For AgBr (rock salt), the pressure is varied until the minimum direct gap comes to 4.434 eV within 0.010 eV, with each run calculated by PBE0 in PySCF. These results rest on structures relaxed earlier with r2SCAN. Runs are possible only at the following settings: 0, 1, 2 and 4 GPa.

At 0 GPa, the first result is 4.284 eV. Too low at the extreme setting means the remaining settings are all on one side. The next run uses 1 GPa and returns 4.354 eV. The linear estimate through the last two points is about 2.1 GPa. At 2 GPa, the nearest setting available, the result is 4.428 eV. This lies within the tolerance, so the search ends here.